# Sc3InN4 (R-3m): pressure required for a target lattice parameter a

The lattice parameter a of Sc3InN4 (R-3m) is to be brought to 3.13 Å (tolerance 0.01 Å) by varying the pressure. Each run uses PET-OMAD-S in UPET. Settings that can be run are limited to 0, 5, 10, 15 and 20 GPa.

Run 1, at 0 GPa, gives 3.20 Å. Current value: too high. Since pressure usually shortens the lattice parameters, the next setting is 5 GPa. Result: 3.18 Å.

Still short of the target. Next run further on, at 15 GPa: 3.13 Å. The target was 3.13 Å, and this result is within tolerance. Done.